**Al2GaP3 (I-4m2): locating a target minimum direct gap as a function of strain along [001] under uniaxial stress**

The strain along [001] under uniaxial stress at which the minimum direct gap of Al2GaP3 (I-4m2) reaches 1.727 eV, within 0.007 eV, is determined from PBEsol calculations performed with Quantum ESPRESSO 7.5. No settings other than -0.8, 0, +0.8 and +1.6 % were available for the calculations.

A value of 1.645 eV results from the initial calculation at −0.8 %. The value from the first run at an extreme setting was found to be too low, which left settings on one side only. 0 % was taken next and gave 1.722 eV. The target of 1.727 eV is thus met within the tolerance, and no further runs were required.